**The Young's modulus of crystals of two elements: a screening**

Which of 14 crystals of two elements has a Young's modulus of 265.5 GPa, within 20.0 GPa? We calculate the Young's modulus with PET-OMAD-S in UPET, one candidate at a time.

Earlier calculations give the mean nearest-neighbour distance of each candidate, as the following table lists.

```json
[
  {"candidate": "WB", "structure": "I4_1/amd", "mean nearest-neighbour distance (Å)": 2.10},
  {"candidate": "CuIr", "structure": "P4/mmm", "mean nearest-neighbour distance (Å)": 2.62},
  {"candidate": "AgBr", "structure": "zinc blende", "mean nearest-neighbour distance (Å)": 2.66},
  {"candidate": "PtSi", "structure": "NiAs type", "mean nearest-neighbour distance (Å)": 2.51},
  {"candidate": "Nb3Ag", "structure": "P2/m", "mean nearest-neighbour distance (Å)": 2.74},
  {"candidate": "TiO", "structure": "NiAs type", "mean nearest-neighbour distance (Å)": 2.14},
  {"candidate": "Ti2Ag", "structure": "I4/mmm", "mean nearest-neighbour distance (Å)": 2.80},
  {"candidate": "Mo3Si", "structure": "Pm-3n", "mean nearest-neighbour distance (Å)": 2.50},
  {"candidate": "TaAs2", "structure": "I4/mmm", "mean nearest-neighbour distance (Å)": 2.74},
  {"candidate": "OsAs2", "structure": "Pnnm", "mean nearest-neighbour distance (Å)": 2.44},
  {"candidate": "Si3C", "structure": "P-3m1", "mean nearest-neighbour distance (Å)": 2.02},
  {"candidate": "InSb", "structure": "zinc blende", "mean nearest-neighbour distance (Å)": 2.82},
  {"candidate": "TaW2", "structure": "I4/mmm", "mean nearest-neighbour distance (Å)": 2.74},
  {"candidate": "Rb2Te", "structure": "antifluorite", "mean nearest-neighbour distance (Å)": 3.65}
]
```

Among crystals of two elements, a larger mean nearest-neighbour distance mostly goes with a lower Young's modulus, as earlier results show. The search uses this to choose its candidates.

We begin with Rb2Te and obtain 15.3 GPa. The result lies below the target. We therefore turn to InSb, whose mean nearest-neighbour distance of 2.82 Å is smaller, and obtain 60.6 GPa. The value falls short, so the search moves to a smaller mean nearest-neighbour distance. TiO, at 2.14 Å, returns 422.2 GPa. A linear estimate from the last two results points to a mean nearest-neighbour distance near 2.43 Å. The closest remaining candidate is OsAs2 (2.44 Å), which yields 262.7 GPa. The search ends with OsAs2, whose value of 262.7 GPa meets the target. In total it needs four runs.